# Search over pressure for the band gap of CaC2 (I4/mmm)

Task: find the pressure at which the band gap of CaC2 (I4/mmm) reaches 0.776 eV, within 0.050 eV. Calculations with r2SCAN+D3(BJ) in GPAW 26.7.0. Runs are available only at 0, 5, 10, 15 and 20 GPa.

Initial setting 10 GPa, result 1.031 eV. Above target, direction unknown from one point. Second run at 15 GPa gives 0.807 eV. That meets the tolerance. No further runs needed.